# Searching crystals of two elements for a target minimum direct gap

Search over 16 crystals of two elements. Target minimum direct gap: 4.461 eV within 0.200 eV. Each candidate is a separate r2SCAN+D3(BJ) calculation in the unnamed code. The volume per atom of each candidate is known from earlier calculations. The table below lists them.

```
candidate	structure	volume per atom (Å³)
HC	Pbca	9.26
La2O3	P-3m1	16.26
TiO2	I4_1/amd	11.31
Se2C	R-3c	29.45
ZrS2	CdI2 type	22.73
La2S3	P-3m1	26.44
CS2	R-3c	26.22
InP	zinc blende	25.42
InSe	P6_3mc	29.62
GaSe	P6_3mc	24.56
CF4	C2/c	12.64
WS2	P6_3/mmc	17.97
Bi2Te3	R-3m	34.96
AlSe	P6_3mc	24.93
AlN	wurtzite	10.30
H4C5	P2_1/c	9.16
```

Guide for this search: among crystals of two elements, those with a larger volume per atom mostly have a smaller minimum direct gap. This comes from earlier results. Starting candidate: ZrS2, with 1.803 eV. The value is too low, so the search moves to a smaller volume per atom. CF4 has 12.64 Å³, and its result is 10.532 eV. Linear estimate from the last two results: volume per atom of about 19.66 Å³. Nearest remaining candidate: WS2, 17.97 Å³. Result: 1.898 eV. Linear estimate: volume per atom about 16.39 Å³. Closest left: La2O3, at 16.26 Å³. Value: 4.346 eV. The target was 4.461 eV. This crystal meets it. No further candidates are needed.